The question is which thickness of a film with (010) faces brings the density of states near the Fermi level of Ta2WCN2 (Amm2) to 0.33 states/eV per atom, within 0.03 states/eV per atom. It is answered with PBE in VASP. Values are available at 4.6, 9.2, 13.8 and 18.4 Å. Other settings have no entries.

We start at 9.2 Å. This gives 0.57 states/eV per atom. This is above the target, and the direction is not yet known. The next run is at 4.6 Å and gives 0.98 states/eV per atom. This moved away from the target. So we go the other way, to 18.4 Å. The result is 0.34 states/eV per atom. This is close enough to 0.33 states/eV per atom. The search is complete.